For TiCoSb (half-Heusler), the lattice parameter a is to reach 5.7861 Å, within 0.0030 Å. The pressure needed for this is found with r2SCAN calculations in VASP. Values can be obtained at 0, 2, 4 and 6 GPa, but not in between.

At 0 GPa, the first run gives 5.8542 Å. The result so far is too high. Since pressure usually shortens the lattice parameters, the next setting is 2 GPa. It gives 5.8292 Å. A straight line through the last two runs reaches the target at about 5.4 GPa. The nearest setting available is 6 GPa. It gives 5.7847 Å. That is within the tolerance, so no further run is needed.

All runs described above are collected in the following table. They appear in the order of calculation.

| pressure (GPa) | a (Å) |
|---|---|
| 0 | 5.8542 |
| 2 | 5.8292 |
| 6 | 5.7847 |